PW91 calculations in VASP 6.6.1 are used to find the biaxial strain in the (001) plane at which the mean nearest-neighbour distance of LaYAl2O6 (P4/mmm) equals 2.0472 Å to within 0.0020 Å. Runs are available at -1.5, 0, +1.5 and +3 % and at no other settings.

We begin at 0 % and obtain 2.0328 Å. The value obtained so far is too low. Since stretching a crystal usually moves its atoms apart, the next run uses +1.5 %, which gives 2.0400 Å.

A straight line through the last two runs reaches the target at about +3.0 %. The nearest available setting is +3 %, which gives 2.0459 Å. So +3 % is the setting we were looking for. It gives 2.0459 Å, close enough to 2.0472 Å.

The table below lists every run described above, in the order in which it was made.

| strain (%) | mean nearest-neighbour distance (Å) |
|---|---|
| 0 | 2.0328 |
| 1.5 | 2.0400 |
| 3 | 2.0459 |